The aim was to find the biaxial strain in the (0001) plane at which the band gap of Sc2AlInO6 (R3) came to 5.432 eV, within 0.010 eV. The runs used HSE06 in VASP 6.6.1. Before these calculations, the crystal structures had been relaxed with LDA. Only a fixed set of settings was available for the simulations: 0, +0.5, +1 and +1.5 %.

A first calculation at 0 % yielded 5.491 eV.

An extreme setting opened the search and produced a value above the target. The next step therefore went the only way left, to +0.5 %, where the result was 5.432 eV.

This result fell within the tolerance, so no further runs were needed. In all, the search took two runs.